We ask what share of Pb replaced by Al brings the volume per atom of Pb (fcc) to 16.658 Å³, allowing a deviation of 0.700 Å³. The answer is sought through calculations with EAM in LAMMPS 22 Jul 2025. It should be kept in mind that the available settings are restricted to 0, 25, 50, 75 and 100 %, and no calculation can be performed between or beyond them.

Starting at 25 %, one obtains 27.368 Å³. The value is above the target, and a single run leaves open which way to go. A further run is therefore made at 75 %, with the result 21.535 Å³. Moving on in the same direction, as the last step did not go far enough, we reach 100 %, where the calculation gives 16.610 Å³. With 16.610 Å³ at 100 %, the target of 16.658 Å³ is met, and the search ends after three runs.

The runs described above are collected in the following table in the order in which they were carried out.

```
share replaced (%)	volume per atom (Å³)
25	27.368
75	21.535
100	16.610
```